The aim was a band gap of 4.0 eV for BN (Fmm2), with a tolerance of 0.1 eV, reached by varying the number of layers. All runs were done in GPAW 26.7.0 at the LDA level. The geometries used here came from an earlier relaxation with rev-vdW-DF2. Runs were available for 1, 2, 3 and 5 layers, and only for these.

The first run, at 1 layer, gave 4.6 eV. The first run used a setting at one end of the range and gave a value that was too high. The search therefore moved to the only side left and tried 2 layers, which gave 4.0 eV. With this the target of 4.0 eV was met within the tolerance, and the search stopped.